Target: a surface energy of 0.965 J/m², within 0.030 J/m². Candidates: 12 films that contain magnesium. I calculate them one by one with PBEsol, in GPAW. I start from the mean nearest-neighbour distances calculated earlier for each candidate.

| candidate | crystal structure | film | mean nearest-neighbour distance (Å) |
|---|---|---|---|
| CaMgTe2(11-20) | P3m1 | 11.8 Å | 2.8223 |
| MgGeP2(110) | I-42d | 6.1 Å | 2.3402 |
| MgCdSe2(11-20) | R-3m | 3.9 Å | 2.5320 |
| MgGeSb2(11-20) | P3m1 | 6.6 Å | 2.6463 |
| MgSe(001) | rock salt | 10.9 Å | 2.6670 |
| Li5Mg(10-10) | P-62m | 4.6 Å | 2.9800 |
| BaMgC2O6(11-20) | R-3m | 10.1 Å | 1.4984 |
| MgCdTeS(11-20) | R3m | 4.3 Å | 2.4842 |
| MgTe(10-10) | wurtzite | 15.8 Å | 2.7496 |
| Mg2ZnO3(001) | I4/mmm | 12.7 Å | 2.0991 |
| MgCuBi(110) | half-Heusler | 9.0 Å | 2.6709 |
| MgZn3O4(010) | Amm2 | 7.8 Å | 1.8839 |

Previous results for films that contain magnesium link mean nearest-neighbour distance and surface energy. Those with a larger mean nearest-neighbour distance mostly have a lower surface energy, and I choose on that basis.

The first calculation, for MgTe(10-10), gives 0.332 J/m².

That is below the target. Next is MgGeP2(110), with a smaller mean nearest-neighbour distance of 2.3402 Å. Result: 0.813 J/m².

A linear estimate gives a mean nearest-neighbour distance of about 2.2108 Å. Among the remaining candidates, Mg2ZnO3(001) is closest with 2.0991 Å. It gives 0.962 J/m².

That matches 0.965 J/m², so the search ends here.